# Picking a crystal with a given density from crystals of space group P-3m1

We are looking for a crystal among 10 crystals of space group P-3m1 with a density of 7.649 g/cm³, give or take 0.400 g/cm³. Each candidate is calculated in turn with AM05 in SIESTA. Known mean atomic mass of the candidates:

```
candidate   mean atomic mass (u)
RbNaSeO4                      36
Cu2Pt                        107
Sc2GaInS6                     47
Sc2GaInSe6                    75
Sc2GaInO6                     37
Li2GaRhO4                     31
InAg2Au                      132
RhRu5                        101
Mg2ZnS3                       35
ScGaCu2O4                     38
```

Earlier results for crystals of space group P-3m1 show that those with a higher mean atomic mass mostly have a higher density. We use that to pick the next candidate. We start with RbNaSeO4, which gives 3.522 g/cm³. That is too low. The next candidate, Sc2GaInSe6, has a higher mean atomic mass (75 u) and gives 4.793 g/cm³. That is too low, so we pick a crystal with a higher mean atomic mass next: RhRu5, whose mean atomic mass is 101 u. It gives 12.568 g/cm³. The search ends here. From the numbers so far and the rule guiding the search, the crystal we want needs a mean atomic mass somewhere between 75 u and 101 u. None of the candidates still untested falls in that range, so we are stopping. The best we saw was Sc2GaInSe6, with 4.793 g/cm³.